We determine at what number of layers the minimum direct gap of CdCl2 (R-3m) comes to 3.485 eV within a tolerance of 0.020 eV. The calculations are carried out with LDA in FLEUR MaX-R8.1. As a preliminary step, the crystal structures had been relaxed with r2SCAN+D3(BJ), and these structures were then used unchanged. Only the settings 1, 2, 3 and 5 layers are admissible in the runs, which means that the search proceeds over these values alone.

Starting at 5 layers, we obtain 3.323 eV. With the first run placed at the outermost setting and its result below the target, every remaining candidate lies on one side. The next step is 3 layers, and it gives 3.402 eV. The last step went in the right direction but not far enough, so we continue further to 1 layer, which gives 3.739 eV. Because the runs at 1 layer and 3 layers fall on either side of the target, the next calculation is placed at 2 layers, between them, and yields 3.499 eV. Since this falls inside the tolerance, the search ends, after four runs in total.